### Control of the effective hole mass of HfSiC2 (P3m1) by the strain along [1-100] under uniaxial stress

For HfSiC2 (P3m1), the strain along [1-100] under uniaxial stress is sought at which the effective hole mass comes to 0.783 mₑ within 0.010 mₑ. The runs use PBE in GPAW. Calculations are available only at the following settings: -2.4, -1.6, -0.8 and 0 %.

The search begins at 0 %, with a result of 0.891 mₑ. A value that is too high at an extreme setting leaves one direction open. The search moves to -1.6 %, which gives 0.696 mₑ.

By a linear estimate, the target lies at about -0.89 %. The next run uses the nearest available setting, -0.8 %, and gives 0.783 mₑ. The result meets the target of 0.783 mₑ within the tolerance, so no further run is needed. The search took three runs.